The question for SiGe4C3 (Pmm2) is which pressure gives a mean nearest-neighbour distance of 1.909 Å within 0.001 Å. Runs with rev-vdW-DF2 in VASP settle it. The setting can take the values 0, 2, 4 and 8 GPa, and runs at intermediate settings are not possible.

We start at 0 GPa and obtain 1.923 Å. Setting 4 GPa is tried next and gives 1.915 Å. The choice follows from the last result being too high, since pressure usually brings the atoms closer together.

A linear estimate from the last two runs puts the target near 7.0 GPa. We run at 8 GPa, the closest available setting, and obtain 1.909 Å. That meets the target of 1.909 Å within the tolerance. The search ends after three runs.